# Finding the biaxial strain in the (001) plane that gives SnO2 (rutile) the right phonon-limited electron mobility at 300 K normal to the strained plane

Calculations with PBEsol in Quantum ESPRESSO are used to track down the biaxial strain in the (001) plane at which the phonon-limited electron mobility at 300 K normal to the strained plane of SnO2 (rutile) comes to 385 cm²/(V s), allowing a margin of 3 cm²/(V s). The mobility also draws on other calculations: HSE06 bands from VASP, and GGA electron–phonon couplings from Quantum ESPRESSO. Because runs can only be performed at -3, -2, -1 and 0 %, the question comes down to choosing among these settings.

The first run, at −1 %, gives 421 cm²/(V s). Too high, then. With just one result there is no telling which way to turn, so the search tries −3 % next and obtains 383 cm²/(V s). The result sits close enough to the target to count as a hit, and the search finishes after two runs. Between the runs, the value would hit exactly 385 cm²/(V s) at about −2.89 %.